**Finding the pressure that gives SrCaSn2O6 (Fm-3m) a desired minimum direct gap**

To find out which pressure gives SrCaSn2O6 (Fm-3m) a minimum direct gap of 1.47 eV, within 0.03 eV, we carry out a series of PBEsol calculations in VASP. Calculations are available only at the following settings: 0, 2.5, 5 and 7.5 GPa.

The first run, at 7.5 GPa, gives 2.06 eV. Starting at the limit of the range, the first run gave too high a value. The remaining settings all lie on one side of it. Of these, 5 GPa comes next. Its run gives 1.87 eV.

Following a straight line through the previous two results leads to about -0.3 GPa, so the next run is at 0 GPa. It gives 1.48 eV. The result lies within the tolerance of the target value, so no further runs are needed.